### On the thickness of a film with (001) faces required for a given electron affinity in AgCl (rock salt)

Using GPAW and HSE06@PBE, a series of runs was performed on AgCl (rock salt) to locate the thickness of a film with (001) faces at which its electron affinity equals 4.046 eV within 0.006 eV. The geometries were taken from an earlier relaxation performed with r2SCAN. The available settings are limited to 8.2, 10.9, 13.6 and 16.3 Å.

A first calculation at 16.3 Å gives a value of 4.175 eV. The value from the first run, taken at an end of the range, was too high. Since the search cannot go further in that direction, it proceeds to 10.9 Å, where the value is 4.140 eV. Since the last change was in the correct direction but insufficient, 8.2 Å is tried next and yields 4.049 eV. This value meets the target within the tolerance, and the search is therefore complete.